Goal: among 9 crystals that contain sulfur, one with a minimum direct gap of 0.86 eV, within 0.04 eV. The minimum direct gap is calculated per candidate with MS2 in GPAW 26.7.0. The geometries used here come from earlier relaxations with r2SCAN.

The mean atomic mass needs no new calculation. Its values for all candidates are:

```
candidate	mean atomic mass (u)
GaCdS2Cl (P2/m)	56.34
AlGaAg2S4 (I-4)	55.09
K2SnBiAsS6 (P3)	61.20
GaAgTeS (I2_12_12_1)	84.31
Cd2TeS (Cm)	96.12
Zn2TeS (Cm)	72.60
Rb4TeS (R-3m)	83.59
VCu3SeS3 (R3m)	52.09
Cd3TeS2 (I-4m2)	88.16
```

For crystals that contain sulfur, earlier results link a higher mean atomic mass to a smaller minimum direct gap in most cases. The choice of candidates follows this rule. We start with Rb4TeS and obtain a minimum direct gap of 2.29 eV. We need a lower value and therefore a higher mean atomic mass. The next candidate, Cd3TeS2 (88.16 u), yields 0.82 eV. The search ends with this crystal, which meets the target after two runs.